## Finding the strain along [100] under uniaxial stress at which Ta2O5 (C2/m) reaches a set uniaxial stress

This search looks for the strain along [100] under uniaxial stress at which the uniaxial stress of Ta2O5 (C2/m) equals 0.53 GPa within 0.08 GPa. Each run is an r2SCAN calculation in VASP. The workflow only runs at a fixed set of settings, so I can choose among -2.4, -1.2, +1.2 and +2.4 % and no other values.

My first run is at -1.2 % and gives -0.38 GPa.

So far the result has been too low. More stretching needs more tensile stress, which is why I chose +2.4 % for the next run. The result was 0.74 GPa.

The straight line through the last two results crosses the target at about +1.7 %. At the nearest setting, +1.2 %, I get 0.36 GPa.

Between the neighbouring settings +1.2 % and +2.4 % the result passes 0.53 GPa, but it lands within the tolerance at neither. The nearest result is 0.36 GPa, at +1.2 %. A straight-line estimate places the target at about +1.7 %.